# Searching among crystals of 5 elements for a crystal with a given band gap

I want to find, among 13 crystals of 5 elements, one with a band gap of 2.59 eV within 0.09 eV. Each candidate is calculated separately with WC in FLEUR. The geometries come from a prior relaxation with PBE. Known in advance is the mean atomic mass of each candidate, as follows.

```
candidate,mean atomic mass (u)
BaCaLiMgZn2 (Pm),56.6
Al2Ga2SbAs2P (Amm2),62.0
HfTa2NbV2C4 (Pm),78.3
BaSrHfTiO6 (Pmmm),54.7
KNaNbSbO6 (F-43m),37.3
TiTaVMoSi8 (Pmm2),50.0
TaWMo2Si4Ge4 (Imm2),80.0
HfTiAlCuO6 (R3),41.3
MgZnSiSnO6 (R3),33.2
KNaPbPN (Pmm2),62.9
BaSrCa2N2Cl2 (R3m),50.5
Al2In2BiSbAs2 (Pmm2),95.5
Ti2PdPtSiGe (Pmm2),83.0
```

In earlier results for crystals of 5 elements, the band gap is mostly smaller when the mean atomic mass is higher. This tells me which candidate to try.

First I calculate HfTa2NbV2C4: 0.00 eV.

Since that falls short, I pick MgZnSiSnO6, with the lower mean atomic mass of 33.2 u. Its result is 2.59 eV.

This crystal is the answer, and I need no further candidates.